**Which of the crystals that contain niobium has the bulk modulus we want?**

Which of these 8 crystals that contain niobium has a bulk modulus of 238.76 GPa, within 4.00 GPa? We calculate the bulk modulus for one candidate at a time, using PET-MAD-S 1.6 in UPET.

Before we start, it helps to look at the mean nearest-neighbour distance of each candidate. These values come from earlier calculations:

| candidate | structure | mean nearest-neighbour distance (Å) |
|---|---|---|
| TiNb2CN2 | I4/mmm | 2.1321 |
| NbMoCN | Pmm2 | 2.2016 |
| NbWSiC | P3m1 | 2.3077 |
| Nb3CN2 | P-3m1 | 2.2047 |
| Hf2NbVN4 | P-1 | 2.1372 |
| Ta2Nb2As3P | P1 | 2.5755 |
| TiNbAl6 | P4/mmm | 2.7088 |
| NbV2CN2 | Pm | 1.9644 |

Here is a helpful pattern from earlier results: among crystals that contain niobium, the bulk modulus mostly falls as the mean nearest-neighbour distance rises. So we let the mean nearest-neighbour distance guide our choice.

The first candidate is Hf2NbVN4, which gives 247.80 GPa. Since the result is too high, the next candidate should have a larger mean nearest-neighbour distance. We take NbMoCN (2.2016 Å) and get 266.34 GPa. This time the rule of thumb did not work: the result for NbMoCN moved away from the target. Other things besides the mean nearest-neighbour distance matter, and the search goes on. To bring the value down, we go to a crystal with a larger mean nearest-neighbour distance: NbWSiC, at 2.3077 Å. This gives 240.99 GPa. So this is the crystal we were looking for, and the search stops here after three runs.